Crystals of space group P6/mmm with a prescribed density

Search among 9 crystals of space group P6/mmm for a density of 4.80 g/cm³, within 0.30 g/cm³. Each candidate is calculated separately with PBEsol+D4, using GPAW.

The candidates, with their known mean atomic mass:

```
candidate  mean atomic mass (u)
Ti                         47.9
WB2                        68.5
Fe2Ge                      61.4
NbB2                       38.2
MgB2                       15.3
Hf                        178.5
HfB2                       66.7
CrB2                       24.5
TiB2                       23.2
```

In earlier results for crystals of space group P6/mmm, the mean atomic mass and the density mostly rise together: a higher mean atomic mass, a higher density. This trend guides the search among the candidates. The search begins with CrB2, which gives 5.54 g/cm³. The value is above the target. The next candidate, MgB2, has a lower mean atomic mass of 15.3 u and yields 2.72 g/cm³. Too low. Next is a crystal with a higher mean atomic mass, namely TiB2 (23.2 u), which gives 4.66 g/cm³. The tolerance is met, and the search ends with this crystal.